Goal: a median optical transition energy of 5.73 eV, within 0.20 eV, among 10 crystals of four elements. Candidates are calculated singly with mBJ in VASP. The structures used here come from an earlier relaxation with r2SCAN.

Table: band gap for each candidate, taken from earlier calculations.

| candidate | structure | band gap (eV) |
|---|---|---|
| Ga2TeSeS | Cc | 2.611 |
| Mg4ZnCdO6 | P-3m1 | 3.704 |
| MgAg2GeSe4 | I-4 | 1.539 |
| CaAu2SiS4 | I222 | 1.794 |
| Mg4ZnHgO6 | P-3m1 | 1.996 |
| YScC3N6 | Cm | 3.067 |
| TaNbIn2O8 | P2 | 4.495 |
| ZrTiPb2O6 | P4/mmm | 2.413 |
| AlGa4In3N8 | Pm | 1.866 |
| CaAg2SiS4 | I222 | 1.596 |

The choice of candidate rests on a trend from earlier results for crystals of four elements. Those with a larger band gap mostly show a higher median optical transition energy.

First comes CaAu2SiS4, whose median optical transition energy is 6.61 eV.

The result is too high. With a smaller band gap of 1.539 eV, MgAg2GeSe4 is next and gives 5.66 eV.

This crystal is the one sought, and the search ends.